Finding the share of C replaced by B at which VWC2 (Pmm2) has the desired lattice parameter c

Calculations with MACE-MPA-0, run in MACE, are used to find the share of C replaced by B that gives VWC2 (Pmm2) a lattice parameter c of 4.986 Å within 0.002 Å. Calculations are possible at 0, 6.25, 12.5 and 25 % and at no other settings.

The search begins at 25 %, with a result of 5.011 Å. Since the first run was made at an extreme setting and returned a value that was too high, the search can continue in one direction only. The next run used 12.5 % and gave 4.993 Å. Drawing a straight line through the last two results places the target at about 7.6 %. The run is made at 6.25 %, the nearest setting, and gives 4.987 Å. This is within the tolerance, and the search ends here.